**Step by step: setting the volume per atom of Ta2O5 (I4/mmm) with the pressure**

Our goal is a volume per atom of 18.53 Å³ for Ta2O5 (I4/mmm), within 0.06 Å³, and the setting we can change is the pressure. We find it by running PBE calculations in SIESTA. Only the following settings are open to us for calculations: 0, 2.5, 5 and 10 GPa. Any answer must come from one of these.

We begin at 10 GPa. This first run gives 17.89 Å³. Let us use what we know from physics. The current value is too low, and pressure lowers the volume per atom. That points us toward 2.5 GPa, and the calculation gives 18.82 Å³.

The last two runs define a straight line, and that line reaches the target near 4.8 GPa. The closest setting on offer is 5 GPa. It gives 18.50 Å³. This is close enough to the target of 18.53 Å³, so the search ends after three runs.